## Determination of the thickness of a film with (100) faces at which TaAs2 (C2/m) attains a given surface energy

Calculations with r2SCAN in VASP are used to determine the thickness of a film with (100) faces at which the surface energy of TaAs2 (C2/m) equals 1.623 J/m², within 0.004 J/m². Only a limited set of settings is available for the calculations, namely 4.1, 8.1, 12.2 and 16.2 Å.

The search is begun at 8.1 Å, where 1.557 J/m² is found. A value below the target is obtained, and a second point is needed to see the trend. At 12.2 Å, the result is 1.615 J/m². The change was in the right direction but too small. A run at 16.2 Å, further along, yields 1.625 J/m². Since this lies within the tolerance, no further run is needed.